For Y2O3 (Ia-3), the pressure giving a minimum direct gap of 4.436 eV, within 0.010 eV, is located through PBEsol calculations in Quantum ESPRESSO. Runs are possible only at 0, 4, 8 and 12 GPa.

A first calculation at 0 GPa yields 4.155 eV. The opening run at the end of the available range fell short of the target. With one side excluded, 8 GPa is tried next. It gives 4.354 eV. A straight line through the last two runs reaches the target near 11.3 GPa. The nearest available setting, 12 GPa, gives 4.441 eV. This is close enough to 4.436 eV. The search is complete.

For reference, the runs described above are tabulated below in chronological order.

\begin{tabular}{lr}
\hline
pressure (GPa) & minimum direct gap (eV) \\
\hline
0 & 4.155 \\
8 & 4.354 \\
12 & 4.441 \\
\hline
\end{tabular}